## Matching a target density within a set of crystals that contain silver

This page tracks a search through 12 crystals that contain silver for a density of 5.66 g/cm³ within 0.30 g/cm³, with each candidate calculated separately in VASP at the PBE level. The mean atomic mass is already known for every candidate and is listed below.

```
candidate	structure	mean atomic mass (u)
NaLi2AgSe2	P-4m2	50.4
CuAg3I4	P-43m	111.8
La2ZnAgSb4	P-4m2	117.3
Ta2AgHO6	R3	56.7
NiCu2Ag	R3m	73.4
MgAg2Au	Heusler	109.3
Cs5AgS3	P-62m	96.5
In3Ag3Sn2	Pmm2	113.2
CdAg2	cubic Laves	109.4
Ag3Au2PdSn2	Pm	132.7
Ti2AlAg	P4/mmm	57.6
AgW3	Cu3Au type	164.8
```

Earlier results for crystals that contain silver show that those with a higher mean atomic mass mostly have a higher density, and this guides which candidate to try next.

The first candidate is NaLi2AgSe2, and its density comes out as 3.89 g/cm³. Because the result is too low, we choose NiCu2Ag next, whose mean atomic mass of 73.4 u is higher. Its value is 9.20 g/cm³. A straight line through the last two results puts the target at a mean atomic mass of about 58.1 u. Of the remaining candidates, Ti2AlAg comes nearest with 57.6 u, and it gives 5.76 g/cm³. That matches the target of 5.66 g/cm³ closely enough, and this crystal is the one the search was after.